To settle which share of Te replaced by Se yields a volume per atom of 33.1 Å³ for HgTe (zinc blende), within 0.3 Å³, a series of PBEsol calculations was run in VASP. Runs are available at 0, 25, 50, 75 and 100 % and at no other settings.

Starting at 0 %, the calculation returns 34.6 Å³.

The search began at the edge of the range, where the result turned out too high. That narrowed the options to settings on one side only, and the following run, with 25 %, gives 33.2 Å³. That is within the tolerance, so the search ends there, after two runs.